To find the pressure at which Be2PtRu (P4/mmm) had a density of 12.10 g/cm³, within 0.02 g/cm³, a series of CHGNet 0.3.0 calculations was run in the chgnet package. Runs were possible at 0, 2, 4, 6 and 8 GPa and at no intermediate or further settings.

At 0 GPa, the first run gave 11.73 g/cm³. The value so far was too low. Since pressure raises the density, the next run used 2 GPa, which gave 11.83 g/cm³. Drawing a straight line through the last two results placed the target near 7.4 GPa. The closest setting available was 8 GPa, and it gave 12.09 g/cm³. That value was close enough to 12.10 g/cm³, and no further runs were made. In total the search took three runs.